Question: at which strain along [0001] under uniaxial stress does the volume per atom of HfN (NiAs type) reach 11.458 Å³, within 0.008 Å³? Calculations with MS-PBEl in VASP are used to answer it. For this search, runs are limited to -2.25, -1.5, -0.75 and 0 %.

Run 1 is made at 0 %. Result: 11.515 Å³. The current value is too high. Since stretching a crystal usually gives it more volume, the next run moves to -1.5 %, which gives 11.405 Å³. The last two runs define a straight line that meets the target at about -0.78 %. At -0.75 %, the nearest setting available, the result is 11.460 Å³. The result matches 11.458 Å³ within the tolerance. The search ends here.